**Selecting a crystal by c-axis thermal expansion coefficient at 300 K from a set of crystals of three elements**

Consider 9 crystals of three elements. Using PET-OMAD-S in UPET 0.3.1, we calculate the c-axis thermal expansion coefficient at 300 K candidate by candidate until one reaches 6 ×10⁻⁶/K within 1 ×10⁻⁶/K.

From earlier calculations we have the Debye temperature for each candidate. These values are shown below.

| candidate | elastic Debye temperature (K) |
|---|---|
| In2SbAs (R3m) | 207.6 |
| YScN2 (P3m1) | 467.3 |
| GaInO3 (P6_3/mmc) | 496.2 |
| AlGa2N3 (P3m1) | 663.7 |
| BaZrO3 (I4/mcm) | 465.3 |
| CsBiSe2 (R-3m) | 163.7 |
| Ga2PN (R3m) | 448.2 |
| BeSO4 (I-4) | 547.5 |
| AlGa2As3 (P3m1) | 325.6 |

Earlier results for crystals of three elements show that Debye temperature and c-axis thermal expansion coefficient at 300 K mostly move in opposite directions, so that a higher Debye temperature tends to go with a smaller value of c-axis thermal expansion coefficient at 300 K. We use this to guide the choice among the candidates.

The first candidate is YScN2, and its c-axis thermal expansion coefficient at 300 K comes out as -2 ×10⁻⁶/K.

The value lies below the target, so the next candidate should have a lower Debye temperature. We take Ga2PN, with 448.2 K, and obtain 1 ×10⁻⁶/K.

That falls short, so we pick a candidate with a lower Debye temperature, namely AlGa2As3 (325.6 K), which yields 5 ×10⁻⁶/K.

With this result the search ends, since the crystal matches the target of 6 ×10⁻⁶/K.